Among 9 crystals of two elements I want to find one with a minimum direct gap of 0.21 eV, within 0.05 eV. The minimum direct gap is computed with LDA+SOC in FLEUR for one candidate after another. These values rest on structures that had already been relaxed, using PBE+D3(BJ) rather than the present method.

Each candidate comes with a known mean atomic mass, given in this table.

```json
[
  {"candidate": "Bi2Se3 (R-3m)", "mean atomic mass (u)": 131},
  {"candidate": "SnSe2 (CdI2 type)", "mean atomic mass (u)": 92},
  {"candidate": "MoS2 (P6_3/mmc)", "mean atomic mass (u)": 53},
  {"candidate": "Bi2Te3 (R-3m)", "mean atomic mass (u)": 160},
  {"candidate": "WSe2 (P6_3/mmc)", "mean atomic mass (u)": 114},
  {"candidate": "SnS2 (CdI2 type)", "mean atomic mass (u)": 61},
  {"candidate": "ZrS2 (CdI2 type)", "mean atomic mass (u)": 52},
  {"candidate": "HfS2 (CdI2 type)", "mean atomic mass (u)": 81},
  {"candidate": "MoSe2 (P6_3/mmc)", "mean atomic mass (u)": 85}
]
```

I rely on a pattern seen earlier for crystals of two elements: those with a higher mean atomic mass mostly show a smaller minimum direct gap.

Starting with SnS2, I get 1.43 eV.

The result is too high. The next candidate should have a higher mean atomic mass, so I take Bi2Se3, with 131 u, and obtain 0.31 eV.

That is too high, so I turn to a crystal with a higher mean atomic mass: Bi2Te3, at 160 u. It gives 0.18 eV.

This is near enough to 0.21 eV, and I take this crystal as the one sought.